### Working out the strain along [0001] under uniaxial stress needed for a given uniaxial stress in PbTe (NiAs type)

What we set out to find was the strain along [0001] under uniaxial stress that brought the uniaxial stress of PbTe (NiAs type) to -0.96 GPa within 0.10 GPa, using HSE06 calculations in VASP. Only the settings -2, -1, +1 and +2 % are admissible for the calculations.

Our first try was at +2 %, which came out at 1.04 GPa. Since more stretching needs more tensile stress, and our value was too high, we went to -1 % next. It came out at -0.51 GPa. From the last two runs, a linear estimate gave about -1.9 %. We could not run exactly there, so we took -2 % and got -1.00 GPa. That landed within the tolerance, which ended the search.

To keep track, we put all of those runs into one table, in the order we ran them.

| strain (%) | uniaxial stress (GPa) |
|---|---|
| 2 | 1.04 |
| -1 | -0.51 |
| -2 | -1.00 |